Calculations with PBEsol in Quantum ESPRESSO are used to locate the biaxial strain in the (001) plane at which AlB2PN2 (I-4m2) has a phonon-limited electron mobility at 300 K of 572.42 cm²/(V s), within 20.00 cm²/(V s). Mobilities combine HSE06 bands (VASP) with GGA electron–phonon couplings (Quantum ESPRESSO). Calculations are available only at -2.4, -1.2, 0, +1.2 and +2.4 %.

The initial run is made at 0 % and gives 513.25 cm²/(V s).

This is too low, and a single run does not show which direction raises it, so a second run is made at +2.4 %. It gives 213.28 cm²/(V s).

Reversing the direction of the last step, the next run at −1.2 % gives 628.59 cm²/(V s).

No available setting meets the tolerance. The results for −1.2 % and 0 %, which are neighbours, bracket the target of 572.42 cm²/(V s) without reaching it. Of the two, −1.2 % comes closest at 628.59 cm²/(V s). Linear interpolation places the target at about −0.6 %.

All runs described in this section are collected in the following table, in the order in which they were performed.

| strain (%) | electron mobility at 300 K (cm²/(V s)) |
|---|---|
| 0 | 513.25 |
| 2.4 | 213.28 |
| −1.2 | 628.59 |